Setting the density of Zr2Nb3CN4 (Immm) by variation of biaxial strain in the (001) plane

For Zr2Nb3CN4 (Immm), the biaxial strain in the (001) plane is varied until the density comes to 7.77 g/cm³ within 0.01 g/cm³. Method: PBE, program: Quantum ESPRESSO. Only the settings -3, -2, -1 and 0 % are available for calculation.

The search begins at -2 %, which gives 7.82 g/cm³. Result so far: too high. It is known that stretching a crystal usually lowers its density. Accordingly, 0 % was run next and gave 7.67 g/cm³.

The linear estimate is about -1.3 %. Nearest setting: -1 %. Result: 7.75 g/cm³. No setting meets the tolerance. The target of 7.77 g/cm³ lies between the results for -2 % and -1 %, which are neighbouring settings, but neither result is close enough. The closest is -1 %, with 7.75 g/cm³. A straight line between the two results reaches the target at about -1.3 %.